**Finding the pressure that gives AlCuO2 (R-3m) the wanted volume per atom**

We want to find the pressure at which AlCuO2 (R-3m) has a volume per atom of 9.23 Å³, give or take 0.03 Å³. To find it, we run PET-OMat-S+D3(BJ) in UPET 0.3.1. We can only run the calculation at a fixed set of settings, namely 0, 4, 8, 12 and 16 GPa.

We start at 16 GPa and get 9.16 Å³. The value so far is too low. We know that pressure lowers the volume per atom, so the next setting should lie on the side that corrects this. That points to 8 GPa, which gives 9.53 Å³. The runs at 8 GPa and 16 GPa lie on either side of the target. A setting in between, 12 GPa, gives 9.33 Å³. Between 12 GPa and 16 GPa there is no other setting to try, and the target of 9.23 Å³ lies between their results. Neither is within the tolerance. The best we have is 16 GPa, with 9.16 Å³. A straight-line interpolation suggests the target would sit near 14.4 GPa.

For reference, here is every run in the order it was made.

| pressure (GPa) | volume per atom (Å³) |
|---|---|
| 16 | 9.16 |
| 8 | 9.53 |
| 12 | 9.33 |